We want to know at what pressure the lattice parameter a of YCd3 (Fm-3m) comes to 7.117 Å, give or take 0.007 Å. To find out, we run r2SCAN in VASP. Runs can only be done at the following settings: 0, 1, 2, 3 and 4 GPa.

The first setting is 0 GPa, which gives 7.131 Å. The result so far is too high. Since pressure usually shortens the lattice parameters, the next run uses 2 GPa, which gives 7.064 Å. Since the target falls between the runs at 0 GPa and 2 GPa, the next run is at 1 GPa, between the two. The result is 7.096 Å. No available setting hits the target. The settings 0 GPa and 1 GPa are neighbours, and 7.117 Å falls between their results without either coming close enough. The best we have is 0 GPa, which gives 7.131 Å. Interpolating linearly between them, the target would be reached at about 0.4 GPa.